**Picking one of the crystals that contain aluminium by its mean nearest-neighbour distance**

The task is to find a crystal with a mean nearest-neighbour distance of 2.717 Å among 10 crystals that contain aluminium. A result within 0.030 Å counts. We run rev-vdW-DF2 in CP2K, one candidate at a time. To guide the choice, we use the mean atomic mass. It is known for all candidates, as listed below.

| candidate | structure | mean atomic mass (u) |
|---|---|---|
| AlIn3As2P2 | Pm | 72.9 |
| AlIr3 | Cu3Au type | 150.9 |
| CeYAl4 | F-43m | 56.2 |
| LaAlGe | I4_1md | 79.5 |
| Nb3AlGa2N8 | Pm | 39.8 |
| ZnAlInSe4 | I-4 | 74.7 |
| Al3InP3N | Pmm2 | 37.8 |
| VAlB | Cmcm | 29.6 |
| AlCoAg2 | P4/mmm | 75.4 |
| AlB3P2N2 | Cm | 18.7 |

Among crystals that contain aluminium, a higher mean atomic mass mostly goes with a larger mean nearest-neighbour distance. This guides our choice. We start with Al3InP3N. The result is 2.259 Å. Since the value is too low, a crystal with a higher mean atomic mass is chosen next. This is LaAlGe, with 79.5 u, and it gives 2.756 Å. A linear estimate gives a mean atomic mass of about 76.2 u. We choose AlCoAg2, whose mean atomic mass of 75.4 u is the closest remaining. The calculation gives 2.706 Å. That is our crystal. In total we made three runs.